This section concerns the pressure needed for the elastic constant C13 of TiAl (P4/mmm) to reach 115 GPa, within a tolerance of 2 GPa. I ran PBEsol calculations in VASP at successive settings. Calculations can be carried out only at the following settings: 0, 2, 4, 6 and 8 GPa.

I began at 0 GPa and obtained 92 GPa.

My first run, at an end of the range of settings, fell short of the target. With every remaining setting on one side of it, I continued with 4 GPa and obtained 107 GPa.

From a linear estimate through the last two points, the target should lie at roughly 6.1 GPa. I chose 6 GPa as the nearest available setting, which gave 115 GPa.

This meets the target: at 6 GPa the value is 115 GPa, reached after three runs.